Searching crystals that contain silicon for a target minimum direct gap

The task: find one of 10 crystals that contain silicon whose minimum direct gap is 3.510 eV, within 0.100 eV. We calculate candidates one by one with PBEsol in VASP.

Here is the mean nearest-neighbour distance of each candidate, as known from earlier calculations.

| candidate | mean nearest-neighbour distance (Å) |
|---|---|
| Ti3Si3N8 (R3) | 1.783 |
| Si7Sn (P-4m2) | 2.391 |
| VCoNiSi3 (R3m) | 2.311 |
| LiGaSiO4 (C2/m) | 1.737 |
| TiSi3O8 (P2/m) | 1.800 |
| Hf2SiPbO8 (Imm2) | 1.917 |
| Si5PbC6 (Cm) | 1.902 |
| Si3SnO8 (C2/m) | 1.808 |
| CrSi2 (P6_222) | 2.453 |
| SiO2 (P6_522) | 1.611 |

The choice follows a trend from earlier results for crystals that contain silicon: a larger mean nearest-neighbour distance mostly comes with a smaller minimum direct gap.

1. Candidate one is TiSi3O8. The calculation gives 1.160 eV.
2. The result lies below the target. The next candidate needs a smaller mean nearest-neighbour distance. We take SiO2 (1.611 Å) and get 5.874 eV.
3. A straight line through the last two results puts the target at a mean nearest-neighbour distance of about 1.706 Å. LiGaSiO4 comes nearest among those left, with 1.737 Å. It gives 3.537 eV.

This is the crystal we are looking for, so the search ends.